## Selecting one of the crystals that contain iron by its density

Which of 14 crystals that contain iron has a density of 9.3 g/cm³, within 0.4 g/cm³? The density is calculated for one candidate at a time with PBE in VASP. The mean atomic mass of each candidate is already known and is listed below.

| candidate | structure | mean atomic mass (u) |
|---|---|---|
| FeAuSe2 | R3m | 102.69 |
| FeAuIr6 | P4/mmm | 175.77 |
| FeNi2Pt3 | Pmmm | 126.41 |
| MnFeNi4Pd2 | P-4m2 | 69.80 |
| LiFeAsO4 | I-4 | 28.81 |
| Fe5Co2Ni2Pd | P4/mmm | 62.09 |
| MnFe3Pt4 | I4/mmm | 125.35 |
| EuFe2AsP | I4mm | 73.91 |
| FeAgP | P-62m | 64.90 |
| GaFeNi2N | P4/mmm | 51.39 |
| FeCo3 | Fm-3m | 58.16 |
| TaFe | CsCl type | 118.40 |
| SrFeC2N | P4/mmm | 36.30 |
| MnFeCoPt | P4mm | 91.20 |

For crystals that contain iron, earlier results suggest that the mean atomic mass and the density mostly rise together. Candidates with a higher mean atomic mass are therefore expected to have a higher density.

Candidate 1 is FeNi2Pt3, giving 15.4 g/cm³.

Since the value is too high, the next crystal should have a lower mean atomic mass. The choice is MnFeNi4Pd2, at 69.80 u, and it yields 9.2 g/cm³.

The result matches the target of 9.3 g/cm³ within the tolerance, and this crystal is the one sought. The search ends after two runs.